This entry searches 14 sheets that contain aluminium for an ionisation energy of 6.18 eV, within 0.05 eV. Each candidate is calculated in turn with HSE06@PBE in GPAW. Before these calculations, each structure had been relaxed with PBEsol. For each candidate, the band gap is known from earlier calculations. The values follow.

```
candidate   band gap (eV)
Al3BN4               4.15
AlIn2Se3             2.75
CaAl2S4              2.86
ZnAl2Se4             2.09
AlHO2                5.92
Al3P2N               2.71
Al8Te2Se5S           2.47
BeAl2S4              2.77
AlBAs2               2.20
AlHSO                4.59
ZnAl2S4              2.63
ZnAl2O4              3.71
AlBP2                2.30
AlB3N4               5.13
```

Earlier data on sheets that contain aluminium link the band gap to the ionisation energy. A larger band gap there mostly means a higher ionisation energy. This directs the search. The first run is for AlB3N4. Its ionisation energy is 6.41 eV. The result is above the target. The next candidate should have a smaller band gap. AlHSO, at 4.59 eV, gives 6.37 eV. Above the target. The search turns to Al3BN4, whose band gap is 4.15 eV, a smaller value. Its result is 6.22 eV. This crystal is the one sought. The search ends.